# Searching among crystals of four elements for a chosen minimum direct gap

Suppose we need a crystal with a minimum direct gap of 1.543 eV, within 0.100 eV, from a set of 12 crystals of four elements. Calculations with r2SCAN+rVV10 in the unnamed plane-wave code are done for one candidate after another.

We begin from the volume per atom of each candidate, known from earlier calculations and shown in the table below.

\begin{tabular}{lrr}
\hline
candidate & structure & volume per atom (Å³) \\
\hline
Na2TaNbO6 & R-3 & 11.7 \\
MgZrGe2O5 & P3m1 & 15.1 \\
Ba2HfTiO6 & Fm-3m & 13.5 \\
CaZr2PbO6 & P4/mmm & 14.0 \\
In8TeSe6S & P3m1 & 29.9 \\
ScPbSbBr2 & P-6m2 & 43.6 \\
AlGa2SbAs2 & Pm & 24.5 \\
YScInN3 & I4mm & 12.9 \\
MgZnSi2N4 & Pc & 10.4 \\
SiSnPb2P4 & I-4 & 24.4 \\
Bi2Sb2Te3S3 & Pm & 29.8 \\
PtSn2Se3S3 & Cm & 23.2 \\
\hline
\end{tabular}

For crystals of four elements, a larger volume per atom mostly goes with a smaller minimum direct gap, as earlier results show. We use this to choose among the candidates.

For CaZr2PbO6, the first candidate, the result is 3.374 eV. Since the result is too high, we move to Bi2Sb2Te3S3, whose volume per atom of 29.8 Å³ is larger. Its result is 0.228 eV. A linear estimate from the last two results suggests a volume per atom near 23.2 Å³. The closest remaining candidate is PtSn2Se3S3, at 23.2 Å³, which yields 1.448 eV. The result agrees with 1.543 eV within the tolerance, so this is the crystal that was sought.